Using r2SCAN in VASP, I searched for the strain along [001] under uniaxial stress at which ZnCd3Te2Se2 (Cm) has a band gap of 0.991 eV, within 0.005 eV. Keep in mind that calculations could only be done for -3, -2, -1 and 0 %.

The first run, at 0 %, gives 0.953 eV. With the first run at the end of the range already too low, the search could only move one way. Running -2 % gave 1.027 eV. The last two results, joined by a straight line, hit the target at roughly -1.0 %. So next is -1 %, giving 0.991 eV. That matches 0.991 eV within tolerance, so the search is done.

The full list of runs, kept in the order they were carried out, is below.

```
strain (%)  band gap (eV)
0                   0.953
-2                  1.027
-1                  0.991
```